**Setting the strain normal to the plane of LiMg14BiO16 (P4/mmm) through the biaxial strain in the (001) plane**

Which biaxial strain in the (001) plane gives LiMg14BiO16 (P4/mmm) a strain normal to the plane of 1.00 %, within 0.20 %? Runs with PET-OMat-S in UPET 0.3.1 settle the question. Calculations are available only at the following settings: -2, -1, +1 and +2 %.

The first run, at +2 %, gives −1.30 %. It is known that a crystal that is stretched in a plane usually gets thinner across it. As the value is too low, the search moves to +1 % and obtains −0.67 %.

The last two runs, joined by a straight line, meet the target at about −1.7 %. The run at −2 %, the nearest available, gives 1.48 %. A straight line through the last two runs reaches the target at about −1.3 %. The nearest available setting, −1 %, gives 0.71 %. The search ends without a setting that meets the target. The settings −2 % and −1 % are adjacent, and their results enclose 1.00 %, yet both lie outside the tolerance. Of the two, −1 % comes closest with 0.71 %. Interpolating linearly gives about −1.4 %.

The table lists each of these runs in sequence.

\begin{tabular}{lr}
\hline
strain (\%) & normal strain (\%) \\
\hline
2 & -1.30 \\
1 & -0.67 \\
-2 & 1.48 \\
-1 & 0.71 \\
\hline
\end{tabular}